## Searching among crystals that contain lead for a target minimum direct gap

To find which of 15 crystals that contain lead reaches a minimum direct gap of 2.6 eV within 0.1 eV, the candidates are calculated one by one with r2SCAN in the unnamed code. For each candidate, the mean nearest-neighbour distance is already known from earlier calculations and is given in the following table.

```
candidate	structure	mean nearest-neighbour distance (Å)
PbCl2	Pnma	2.85
Zr2ZnPbS6	Pmm2	2.41
ZnPb2Se2S	I-4m2	2.67
ZrPbSeO2	P4/mmm	2.38
In2Pb3O5F2	I4/mmm	2.27
SnPbO3	R3m	2.11
ZrTiPb2O6	R3m	2.05
PbTe	NiAs type	3.29
MgSnPb2Te4	P2/m	3.12
HgPbAsBr	R3m	2.67
Cs2RbPb3I9	P-3m1	3.42
GaPb2SbO6	P4/mmm	2.11
SiPb2O4	I4/mmm	2.02
MgSn2Pb3Te6	C2/m	3.12
SnPbO3	P4mm	2.14
```

Earlier results for crystals that contain lead show that those with a larger mean nearest-neighbour distance mostly have a smaller minimum direct gap. This guides the choice among the candidates.

Starting with SnPbO3 (P4mm), the calculation gives 3.0 eV. Since the value is too high, a crystal with a larger mean nearest-neighbour distance is chosen next. This is In2Pb3O5F2, with 2.27 Å, and it gives 2.6 eV. With this result inside the tolerance, the search among crystals ends after two runs.